### Searching over biaxial strain in the (100) plane for a target density in Cd2CuO3 (Immm)

The aim here is to find the biaxial strain in the (100) plane that gives Cd2CuO3 (Immm) a density of 7.758 g/cm³, within 0.009 g/cm³. I ran the calculations with PET-OMAD-S in UPET. Runs can be done at -0.5, 0, +0.5 and +1 % and at no other setting.

I began with a run at +1 % and got 7.697 g/cm³. The current value is too low. Stretching a crystal usually lowers its density, so I chose 0 % as the next setting. It gave 7.781 g/cm³. Drawing a straight line through the last two results, I expected the target near +0.27 %. The closest setting I could use was +0.5 %, which gave 7.738 g/cm³. No setting met the tolerance. The target of 7.758 g/cm³ lies between the results for 0 % and +0.5 %, which are neighbouring settings, but neither result is close enough. The closer of the two is +0.5 %, at 7.738 g/cm³. A straight line between the two results reaches the target at about +0.27 %.